Among 16 crystals of two elements, one with a volume per atom of 11.1 Å³, within 0.9 Å³, was sought. Candidates were calculated one after another with AM05, using VASP 6.6.1. Below, the already known mean atomic mass is listed for every candidate.

| candidate | mean atomic mass (u) |
|---|---|
| Cu3Au (Cu3Au type) | 96.90 |
| TiC (WC type) | 29.94 |
| SrBi3 (Cu3Au type) | 178.64 |
| In2Au (antifluorite) | 142.20 |
| PtRh (rock salt) | 149.00 |
| TlCl (rock salt) | 119.91 |
| HgSe (zinc blende) | 139.78 |
| ZnS (P6_3mc) | 48.72 |
| ScTe (NiAs type) | 86.28 |
| NiO (rock salt) | 37.35 |
| ZnCu (P4/mmm) | 64.46 |
| AlCl (rock salt) | 31.22 |
| ZnS (wurtzite) | 48.72 |
| FeO (rock salt) | 35.92 |
| BaSn5 (P6/mmm) | 121.81 |
| ScAs (rock salt) | 59.94 |

In earlier results for crystals of two elements, those with a higher mean atomic mass tended to have a larger volume per atom. Candidates were chosen with this in mind.

For the first candidate, Cu3Au, the result was 12.8 Å³. A candidate with a lower mean atomic mass was needed because the result was too high. ScTe, with 86.28 u, gave 24.8 Å³. Contrary to the rule of thumb, ScTe gave a value further from the target. The mean atomic mass alone did not decide the outcome. Since the value exceeded the target, the next candidate was TiC, with a lower mean atomic mass of 29.94 u. Its result was 10.5 Å³. The result for TiC, 10.5 Å³, met the target, so no further candidates were calculated.